Calculations with PBE in FLEUR were used to find the thickness of a film with (001) faces that brought the minimum direct gap of CaSe (rock salt) to 2.150 eV, within 0.020 eV. The crystal structures had been relaxed with PBEsol before these calculations. Runs were possible only at 5.9, 8.8, 11.8 and 14.7 Å.

Started at 5.9 Å. Result: 2.405 eV.

The result of the first run, made at an end of the range of settings, was too high. That left only the settings on one side. 11.8 Å was tried next and gave 2.140 eV.

That met the target within the tolerance. The search was closed after two runs.